**Finding the number of layers at which ZrS2 (CdI2 type) reaches a target ionisation energy**

At which number of layers does the ionisation energy of ZrS2 (CdI2 type) reach 6.252 eV, within 0.007 eV? Calculations with PBE+D3(BJ) in GPAW 26.7.0 are used to find it. The available settings are 1, 2, 3 and 5 layers, and runs at any other setting are not possible.

Run 1, at 3 layers: 6.367 eV. Too high. To find the direction, a second run follows at 1 layer, giving 6.396 eV. The result moved further from the target, so the setting is changed the other way, to 5 layers. It gives 6.255 eV. This matches the target within tolerance. Three runs in total.